For In2SeS (P3m1), we vary the pressure until the minimum direct gap matches 0.49 eV within 0.02 eV. All runs use PBE+D3(BJ) in GPAW 26.7.0 with local orbitals. The available settings are limited to 0, 1.5, 3 and 6 GPa.

The search begins at 1.5 GPa, which gives 0.54 eV. The result lies above the target, so we probe 3 GPa to see which way the value moves. This run gives 0.63 eV. From a straight line through the two most recent runs, the target lies at roughly 0.7 GPa. At 0 GPa, the closest available setting, we find 0.49 eV. This value is within the tolerance, which ends the search.